# Searching among crystals that contain selenium for a set value of density

The question is which of 13 crystals that contain selenium has a density of 7.00 g/cm³, within 0.10 g/cm³. The density is calculated one candidate at a time with PBEsol in GPAW. The known mean atomic mass of each candidate is given in the following table.

| candidate | structure | mean atomic mass (u) |
|---|---|---|
| Mg2Hg2Te3Se | Pm | 113.9 |
| CaMn4ZnSe8 | F-43m | 68.4 |
| AlAuSeS | Pmn2_1 | 83.7 |
| Sc2GaInSe6 | R3 | 74.8 |
| Cs2SiSe3 | C2/m | 88.5 |
| Be3HgSe2S2 | Pmm2 | 56.2 |
| CsLaHf2Se6 | P-6m2 | 110.3 |
| Cd2SeS | P-6m2 | 84.0 |
| Ba2NbSbSe6 | P-3m1 | 96.3 |
| ScInSeS2 | P2/m | 60.6 |
| CuPbSe2 | P4/mmm | 107.2 |
| GaTlTeSe | Cm | 120.2 |
| Zn2HgTe2Se | P3m1 | 110.9 |

Among crystals that contain selenium, a higher mean atomic mass mostly goes with a higher density. The search uses this rule to choose the next candidate.

1. First, Cs2SiSe3 is calculated. The result is 4.06 g/cm³.
2. The value is below the target. The next candidate needs a higher mean atomic mass. GaTlTeSe has 120.2 u and gives 6.96 g/cm³.

This matches the target of 7.00 g/cm³ within the tolerance. It is the crystal that was sought.